### A crystal with a chosen bulk modulus, picked from crystals that contain silver

This entry searches 14 crystals that contain silver for one with a bulk modulus of 71 GPa, within 5 GPa. Candidates are calculated one by one with PET-OMat-S in UPET. Earlier calculations give the formation energy of each candidate:

```
candidate    structure  formation energy (eV/atom)
LiZn3Ag4         Im-3m                       -0.13
ZnCuAgSnSe4         C2                       -0.38
MgZrTlAg         F-43m                       -0.04
LaCoAgSi2        I-4m2                       -0.46
NiAg3             Cmmm                        0.17
AlIn3Ag4Se8         C2                       -0.47
AgW3              Immm                        0.56
InCuAg4Sn2          Pm                        0.02
AlAgS2            P3m1                       -0.69
InAgAuPd          P3m1                       -0.11
Ni3CuAg2          P3m1                        0.21
Ag2Mo             Immm                        0.60
Ga2Cu3Ag          P3m1                        0.03
AgAuPt3            P-1                        0.02
```

The choice follows a trend seen in earlier results for crystals that contain silver. There, a higher formation energy mostly means a higher bulk modulus.

1. Starting with AgAuPt3 gives a bulk modulus of 176 GPa.
2. That is too high. So the next candidate has a lower formation energy: AlAgS2, with -0.69 eV/atom. It gives 76 GPa.

This crystal meets the target. Done.